The question here is at which pressure the mean nearest-neighbour distance of Hf2TeSe2S (P3m1) reaches 2.6545 Å, within 0.0007 Å. Calculations with PBE+D3(BJ) in VASP are used to answer it. The available settings are limited to 0, 0.5, 1, 1.5 and 2 GPa, and no runs are possible between or beyond them.

The search begins at 0.5 GPa. The result is 2.6509 Å. So far the result is too low. It is known that pressure usually brings the atoms closer together, and this points to 0 GPa as the next setting. That run gives 2.6547 Å. That result is close enough to 2.6545 Å, and the search stops. Interpolation between the runs puts the exact value of 2.6545 Å at about 0.026 GPa.